### Selecting one of the crystals of space group I2_12_12_1 by its effective hole mass

Which of 9 crystals of space group I2_12_12_1 has an effective hole mass of 0.16 mₑ, within 0.04 mₑ? To answer this, we calculate the effective hole mass of one candidate after another with r2SCAN in VASP.

For each candidate, the minimum direct gap has already been calculated. The table gives these values.

| candidate | minimum direct gap (eV) |
|---|---|
| TiSeS | 1.65 |
| AlAgSeS | 2.16 |
| GaAgSeS | 1.22 |
| MgSnSbP | 0.81 |
| InAgSeS | 0.62 |
| Cd2SeS | 1.24 |
| LaZrNO2 | 2.86 |
| CdSiSbAs | 0.49 |
| ZnSnAsP | 0.76 |

The choice is guided by a tendency seen in earlier results for crystals of space group I2_12_12_1: a larger minimum direct gap mostly goes with a larger effective hole mass.

The first calculation, for GaAgSeS, yields an effective hole mass of 0.41 mₑ. Since the value is too high, the next candidate should have a smaller minimum direct gap. We choose ZnSnAsP (0.76 eV), which gives 0.14 mₑ. The value is within the tolerance of the target, and this crystal is the one sought.